Adjusting strain along [001] under uniaxial stress to reach a target mean nearest-neighbour distance in CdTe (zinc blende)

Target for this search: a mean nearest-neighbour distance of 2.845 Å for CdTe (zinc blende), within 0.001 Å, set by choosing the strain along [001] under uniaxial stress. The runs are done with r2SCAN in VASP. Runs are possible only at the following settings: -3, -1.5, 0, +1.5 and +3 %.

Starting at 0 %, the calculation gives 2.842 Å.

At present the value is too low. Physics tells us that stretching a crystal usually moves its atoms apart, so +1.5 % comes next. Its result is 2.845 Å.

With 2.845 Å at +1.5 %, the target of 2.845 Å is met after two runs.